**Setting the ionisation energy of CdTe (wurtzite) through the thickness of a film with (11-20) faces**

I looked for the thickness of a film with (11-20) faces at which the ionisation energy of CdTe (wurtzite) reaches 5.83 eV, within 0.01 eV, by calculating it with HSE06@PBE in GPAW 26.7.0. Before these calculations, I relaxed all structures with PBEsol. Only 6.9, 9.2, 11.5 and 13.8 Å can be used as settings.

At 6.9 Å, the first calculation yields 5.89 eV. First run: an extreme setting, and the value is too high. There is nothing further out in that direction, so the search moves the other way. 9.2 Å gives 5.83 eV. This falls within the tolerance, which ends the search after two runs.